**WS2 (P6_3/mmc): strain along [11-20] under uniaxial stress required for a given electronic permittivity**

We look for the strain along [11-20] under uniaxial stress at which WS2 (P6_3/mmc) has an electronic permittivity of 11.728, within 0.009. The runs use PBE+D3(BJ) in the unnamed code. The set of settings for which results can be obtained is limited to 0, +1, +2 and +3 %.

At 0 %, the first run yields 11.630.

The first run, made at the end of the available range, gave too low a value. This leaves the settings on one side only. Of these, +2 % is next, and it yields 11.733.

This meets the target 11.728 within the tolerance. The search ends, having taken two runs.

By interpolation between the runs, 11.728 lies at about +1.90 %.